# Locating the biaxial strain in the (001) plane at which Al6As5P (Pm) reaches a set band gap

Find the biaxial strain in the (001) plane for which the band gap of Al6As5P (Pm) is 1.01 eV, to within 0.03 eV. The band gap comes from PBEsol calculations in VASP 6.6.1. The available settings are -4.5, -3, -1.5 and 0 %. There are no runs at any other setting.

The first calculation, at −1.5 %, yields 1.10 eV. That is too high, and one run does not tell us which way to go. So a second run at 0 %: it gives 1.23 eV. On a straight line through the last two results, the target sits at about −2.5 %. At −3 %, the nearest setting, we get 0.93 eV. No available setting hits 1.01 eV within the tolerance. The two neighbours −3 % and −1.5 % bracket it, and of these −3 % is closer, at 0.93 eV. Linear interpolation between them puts the target at about −2.3 %.